Question: which of 14 films that contain sodium has an ionisation energy of 4.87 eV, within 0.10 eV? The ionisation energy is calculated with PBE in CP2K, one candidate at a time. Structures were relaxed with PBEsol before these calculations.

The table below gives the band gap of every candidate. These values come from earlier calculations.

```
candidate,crystal structure,film,band gap (eV)
Na3PTeS3(001),–,"14 Å, Te at the surface",1.668
KNaLi2Te2(110),Pmma,9.3 Å,2.054
Na3Sb(0001),P6_3/mmc,4.7 Å,0.649
NaCl(110),rock salt,11.9 Å,4.324
Na3Ag2Cl5(010),Immm,8.3 Å,2.151
Na3VO4(100),I-42m,5.0 Å,2.612
NaNbO3(11-20),R3c,11.0 Å,2.534
NaLiH4N2(010),Fdd2,6.3 Å,2.260
NaLiAl2O4(010),C2/m,5.7 Å,3.579
RbNaLi2O2(100),Pmn2_1,3.4 Å,1.608
CsK3Na2Br6(11-20),–,"7 Å, Na at the surface",3.747
Na3PSeS3(001),–,"14 Å, Se at the surface",2.179
Cs2NaBr3(11-20),P-3m1,9.5 Å,3.850
Na4H3F(110),P4/mmm,9.5 Å,3.760
```

The choice follows a trend seen in earlier results for films that contain sodium. There, a larger band gap mostly means a higher ionisation energy.

First candidate: CsK3Na2Br6(11-20), with 5.99 eV. Too high, so the search moves to a smaller band gap. Na3VO4(100) has 2.612 eV and gives 4.51 eV. Below the target. A larger band gap is needed, so NaLiAl2O4(010) comes next, with 3.579 eV. Its result is 5.61 eV. The search ended without a match after three runs. The results so far and the search rule place the wanted band gap between 2.612 eV and 3.579 eV. None of the untried candidates falls in that range. The closest result was that of Na3VO4(100), with 4.51 eV.